At which biaxial strain in the (110) plane does the mean nearest-neighbour distance of TiSiC2 (P-4m2) reach 1.9317 Å within 0.0007 Å? Determined by calculations with PBEsol in Quantum ESPRESSO. The available settings are limited to -2, -1, 0, +1 and +2 %.

The first run, at +2 %, gives 1.9424 Å.
The result is too high, and stretching a crystal usually moves its atoms apart. The search therefore continues with +1 %, giving 1.9393 Å.
A straight line through the last two runs reaches the target at about -1.5 %. The nearest available setting, -1 %, gives 1.9320 Å.
This meets the target: 1.9320 Å at -1 %, reached in three runs.